Target: a band gap of 0.792 eV, within 0.100 eV, among 10 crystals of space group Pna2_1. Candidates are calculated sequentially with PBE in VASP 6.6.1.

Earlier calculations give the following values of mean nearest-neighbour distance for the candidates.

| candidate | mean nearest-neighbour distance (Å) |
|---|---|
| LiGaO2 | 1.90 |
| MgSiP2 | 2.33 |
| MgSiSb2 | 2.66 |
| Al2O3 | 1.81 |
| ScBN2 | 1.70 |
| MgSiN2 | 1.84 |
| MgSiAs2 | 2.43 |
| Li3CuF6 | 1.92 |
| LaTiTaO6 | 1.99 |
| CdAs2 | 2.52 |

The choice of candidate is guided by earlier results for crystals of space group Pna2_1: in these, the mean nearest-neighbour distance and band gap mostly move in opposite directions, so a larger mean nearest-neighbour distance points to a smaller band gap.

1. For the first candidate, ScBN2, the result is 1.795 eV.
2. The result lies above the target. We therefore move to a larger mean nearest-neighbour distance and try Li3CuF6 (1.92 Å), which gives 1.185 eV.
3. The last two results, joined by a straight line, indicate a mean nearest-neighbour distance of around 2.06 Å. The closest candidate still available is LaTiTaO6 (1.99 Å). Its result is 3.006 eV.
4. This goes against expectation: LaTiTaO6 brings the value further from the target, so factors other than the mean nearest-neighbour distance play a part. The search proceeds. As the value exceeds the target, a crystal with a larger mean nearest-neighbour distance is chosen next. This is CdAs2, at 2.52 Å, and the result is 0.787 eV.

That matches the target within the tolerance, and the search stops.